Task: among 10 crystals that contain tungsten, find one whose formation energy is -0.70 eV/atom, within 0.04 eV/atom. Candidates are computed one after another. We use PET-OMat-S in UPET.

Each candidate's mean nearest-neighbour distance was calculated before. The values are listed here.

| candidate | structure | mean nearest-neighbour distance (Å) |
|---|---|---|
| Ta2WGe3 | Cmcm | 2.585 |
| Ta2W3 | C2/m | 2.776 |
| TaW4Si7Ge3 | Cm | 2.636 |
| TaWSiC | R3m | 2.279 |
| NbW2 | P-3m1 | 2.787 |
| HfWCN | P3m1 | 2.218 |
| Ta2NbW3C6 | Cm | 2.222 |
| W3Mo4 | R3m | 2.707 |
| Zr2WMo3N6 | P3m1 | 2.199 |
| RuW3 | Cu3Au type | 2.812 |

Among crystals that contain tungsten, a larger mean nearest-neighbour distance mostly goes with a higher formation energy. Earlier results show this. We use it to pick the next candidate. Ta2W3 is calculated first. Its formation energy is -0.07 eV/atom. The result lies above the target. So we move to a smaller mean nearest-neighbour distance. TaWSiC, with 2.279 Å, gives -0.13 eV/atom. The value is too high. We choose Zr2WMo3N6, whose mean nearest-neighbour distance is smaller, at 2.199 Å. It returns -0.70 eV/atom. This crystal fits. The search is complete after three runs.